We look for the biaxial strain in the (100) plane at which Rb2MnSe2 (Ibam) has a mean nearest-neighbour distance of 2.9349 Å, within 0.0030 Å. The runs use PBE in Quantum ESPRESSO. Calculations exist for -1.2, 0, +1.2 and +2.4 % and for no other settings.

At 0 %, the first run gives 2.9537 Å. So far the result is too high. We know that stretching a crystal usually moves its atoms apart. This points to −1.2 %, which gives 2.9345 Å. That matches 2.9349 Å within the tolerance, and the search is done. Exactly 2.9349 Å would need about −1.18 %, by interpolation between runs.